The aim of this search is to find the biaxial strain in the (10-10) plane at which the density of NaLiTaNbO6 (R3) reaches 5.525 g/cm³, within 0.010 g/cm³. Each setting is checked by a calculation with PBE in VASP. The available settings are -1, 0, +1 and +2 %, and runs at any other setting are not possible.

A first calculation at 0 % yields 5.682 g/cm³. The value obtained so far is too high. Because stretching a crystal usually lowers its density, the search moves to +1 %, which gives 5.601 g/cm³. From the last two points, a linear estimate places the target at roughly +1.9 %. The run at +2 %, the closest setting on offer, returns 5.520 g/cm³. The value is close enough to the target, and the workflow ends the search at this point.